Finding the pressure that gives Zr3Al (Cu3Au type) the wanted change in volume per atom

At which pressure does the change in volume per atom of Zr3Al (Cu3Au type) reach -2.0 %, within 0.2 %? To answer this, we ran PBE calculations in VASP. Runs exist for 2, 4, 6 and 8 GPa and for no other settings.

Starting at 6 GPa, we get -5.3 %. The target is higher than that, but one point isn't enough to know which way to go. A run at 8 GPa gives -6.8 %. From the last two runs, a linear estimate gives roughly 1.6 GPa. The next run is at 2 GPa, the nearest available, and gives -1.9 %. This is close enough to the target of -2.0 %, and the search ends after three runs.